## Which of the crystals of space group Pmn2_1 has the formation energy we want

Out of 10 crystals of space group Pmn2_1, we look for one with a formation energy of −0.411 eV/atom, within 0.030 eV/atom, and compute the formation energy one candidate at a time with PBE+D3(BJ) in GPAW.

Here is the volume per atom for each candidate, taken from earlier calculations.

| candidate | volume per atom (Å³) |
|---|---|
| Mo2SeS3 | 17.888 |
| Al2AsP | 21.513 |
| NbSbTe4 | 27.287 |
| SnO | 18.660 |
| VBiTe4 | 28.562 |
| VInSe4 | 21.973 |
| TaBiTe4 | 30.482 |
| In2PBr | 29.160 |
| AlAuSe2 | 23.277 |
| WMoTe2Se2 | 22.915 |

If we look at earlier results for crystals of space group Pmn2_1, a larger volume per atom mostly comes with a higher formation energy. We choose the next candidate with that in mind. We start with TaBiTe4, and its formation energy comes out at −0.158 eV/atom. The result is above the target, so we go for a smaller volume per atom. With NbSbTe4, at 27.287 Å³, we get −0.143 eV/atom. The result for NbSbTe4 moves away from the target, against the rule of thumb, so volume per atom is not all that matters. We keep searching. Since we're above the target, we try AlAuSe2, with its smaller volume per atom of 23.277 Å³. It gives −0.350 eV/atom. We take a linear estimate through the last two results: a volume per atom of about 22.095 Å³. The best match left is VInSe4, at 21.973 Å³, which gives −0.416 eV/atom. That matches what we want, so this crystal is our answer.